How the biaxial strain in the (100) plane sets the in-plane stress of Ta3WC2N2 (Cm)

The task: find the biaxial strain in the (100) plane at which Ta3WC2N2 (Cm) has an in-plane stress of 18.9 GPa, give or take 2.0 GPa. Calculations with PBEsol, run in CP2K, will answer it. Before you choose, check which settings are available. The calculations exist only for -2.4, -1.2, +1.2 and +2.4 %.

Our first try is at +1.2 %, and it gives 9.4 GPa.

So far the value is too low. Since more stretching needs more tensile stress, the next setting should lie on the side this points to, so we try +2.4 %. It gives 17.9 GPa. That is within the tolerance of the target, so the search is finished.